At which strain along [001] under uniaxial stress does the volume per atom of TiNiSi2 (P4/mmm) come to 12.557 Å³, within 0.007 Å³? This was determined from PET-MAD-S 1.6 calculations performed in UPET. Runs are available at 0, +0.8, +1.6 and +2.4 % and at no other settings.

We began at +0.8 %, which yielded 12.515 Å³. It is known that stretching a crystal usually gives it more volume. With the current value too low, the search moved to +2.4 %, where the result was 12.605 Å³.

A straight line through the last two points reaches the target at about +1.55 %. The nearest available setting is +1.6 %, which gave 12.559 Å³. With this value inside the tolerance, the search was concluded.